For PtWSe4 (P2/m), the task is to locate the pressure that gives a density of 8.679 g/cm³, with a tolerance of 0.020 g/cm³. The runs are done with rVV10 in VASP. Runs exist for 0, 0.5, 1 and 1.5 GPa and for no other settings, so the question has to be answered on this grid.

Our first run is at 0.5 GPa. It gives 8.556 g/cm³.

As pressure raises the density, and the present value is too low, the search moves towards 1.5 GPa. With this setting we obtain 8.732 g/cm³.

Drawing a straight line through the last two results, we expect the target near 1.20 GPa. We run the closest available setting, 1 GPa, and obtain 8.648 g/cm³.

The search therefore ends without a setting that reaches the target within the tolerance. The results for 1 GPa and 1.5 GPa, which sit next to each other in the range, bracket the target of 8.679 g/cm³, but both lie outside the tolerance. The best we can report is 1 GPa, with 8.648 g/cm³, and a linear interpolation places the target at roughly 1.18 GPa.